To find the strain along [0001] under uniaxial stress for which the volume per atom of B5As2P3 (R3m) equals 12.37 Å³ within 0.03 Å³, we run a series of LDA calculations in CP2K 2026.2. Runs can be carried out at -3, -1.5, 0, +1.5 and +3 % but not in between or beyond these settings.

We start at +1.5 %, which gives 12.21 Å³. So far the value is too low. Since stretching a crystal usually gives it more volume, the next run moves to the side that this points to, with +3 %, and gives 12.37 Å³. This meets the tolerance, and the search ends here, having taken two runs in total.